# Search over biaxial strain in the (010) plane for a target strain normal to the plane of Zr3HfC4 (C2/m)

The question is which biaxial strain in the (010) plane brings the strain normal to the plane of Zr3HfC4 (C2/m) to 1.76 % within 0.20 %. It is answered by runs with PBE in VASP. The available settings are limited to -3, -1.5, +1.5 and +3 %.

A first calculation at -1.5 % yields 0.82 %.

So far the value is too low. It is known that a crystal that is stretched in a plane usually gets thinner across it. This points to -3 % as the next setting. The result is 1.70 %. This matches the target of 1.76 % within the tolerance. The search stops here.